The question is which of 8 crystals of three elements has a Young's modulus of 121.3 GPa, within 10.0 GPa. The Young's modulus is calculated for one candidate at a time with PET-MAD-S 1.6 in UPET 0.3.1.

The following table shows the volume per atom of the candidates, as obtained in earlier calculations.

```
candidate  structure  volume per atom (Å³)
InCuAu          Imma                17.448
Ge2Se3S           C2                27.102
Ge4SnPb3        Amm2                31.440
AlGa2P3        I-4m2                20.333
Mg6SbAs3          Cm                22.597
W10Si5Ge        Fmm2                14.378
Hf3TaC4       P4/mmm                12.085
Cu2PdO4       I4_1/a                10.305
```

Earlier results for crystals of three elements show that those with a larger volume per atom mostly have a lower Young's modulus. This guides the choice of the next candidate.

1. First candidate: Ge2Se3S, with a Young's modulus of 35.6 GPa.
2. That is too low, so the next candidate should have a smaller volume per atom: AlGa2P3, with 20.333 Å³. It gives 120.5 GPa.

That matches the target of 121.3 GPa, and the search stops after two runs.